### How the strain along [11-20] under uniaxial stress is chosen to give ZrTa5C6 (P-3m1) a wanted density

A value of the strain along [11-20] under uniaxial stress is looked for at which the density of ZrTa5C6 (P-3m1) lies within 0.010 g/cm³ of 12.835 g/cm³. The calculations are done in the unnamed code with r2SCAN. The choice of settings is limited, since a run can be set up only at -1, 0, +1 and +2 %.

A value of 13.048 g/cm³ is found in the first run, which is made at −1 %.
The result obtained so far is too high. This can be corrected by using the fact that stretching a crystal usually lowers its density. On that basis 0 % is chosen, giving 12.978 g/cm³.
A linear estimate from the last two runs puts the target at about +2.0 %. Since the nearest setting that can be used is +2 %, the next run is made there. It gives 12.841 g/cm³.
The result is close enough to the target, 12.835 g/cm³, and no further runs are needed. In total, three runs were made.

In the following table, the runs are shown in the sequence in which they were made.

```
strain (%)  density (g/cm³)
−1                   13.048
0                    12.978
2                    12.841
```